For Hf3Ti5Si8 (Pmm2), which pressure gives a density of 7.21 g/cm³, to within 0.05 g/cm³? Calculations with PBEsol, run in GPAW, will tell us. The runs are restricted to 0, 5, 10 and 20 GPa, and no other settings can be used.

We start at 0 GPa, which gives 6.67 g/cm³. Our value is too low. It is known that pressure raises the density, so the search continues with 10 GPa. This gives 7.24 g/cm³. The target of 7.21 g/cm³ is met within the tolerance, and the search ends here.